**Search over biaxial strain in the (0001) plane for a wanted density of NbMoS4 (P-6m2)**

Using the unnamed code with PBE+D3(BJ), the search determines the biaxial strain in the (0001) plane at which the density of NbMoS4 (P-6m2) equals 5.00 g/cm³, within a tolerance of 0.02 g/cm³. Runs are possible only at the following settings: -1.2, 0, +1.2 and +2.4 %.

The first run, at 0 %, gives 4.88 g/cm³. The latest result is too low. The next setting is taken from the side indicated by the fact that stretching a crystal usually lowers its density, so the search proceeds to -1.2 %, where the value is 4.99 g/cm³. Since the result falls inside the tolerance, the search is complete after two runs.